## Progress on finding the strain along [110] under uniaxial stress that gives Pt2Si (I4/mmm) the wanted mean nearest-neighbour distance

For Pt2Si (I4/mmm) we set out to find the strain along [110] under uniaxial stress at which its mean nearest-neighbour distance reaches 2.469 Å, within 0.001 Å, by calculation with r2SCAN in the unnamed plane-wave code. The set of settings we were able to run comprises -2, -1, 0, +1 and +2 % and nothing else.

A first run at 0 % yielded 2.472 Å.

Since stretching a crystal usually moves its atoms apart, and the value found so far was too high, the search shifted to -2 %, where the result was 2.466 Å.

A linear estimate from the latest two points places the target at roughly -1.0 %, and the run at the nearest setting, -1 %, returned 2.469 Å.

Since this is within the tolerance, the search was complete.